### Sr6Li2SbAsO12 (R-3): finding the right biaxial strain in the (11-20) plane for a target minimum direct gap

Take Sr6Li2SbAsO12 (R-3). Which biaxial strain in the (11-20) plane gives it a minimum direct gap of 4.173 eV, to within 0.020 eV? We'll find out by running r2SCAN in VASP. The choices are -1.6, -0.8, 0, +0.8 and +1.6 %. Those are the only settings we can run.

Start with 0 %. It comes out at 4.099 eV. That's too low. One run doesn't tell us which way to go. So we try -1.6 % next. It gives 4.245 eV. Put a straight line through those two points. The target sits at roughly -0.81 %. We run -0.8 %, the nearest setting, and get 4.174 eV. This one is within the tolerance. So we are finished. It took three runs.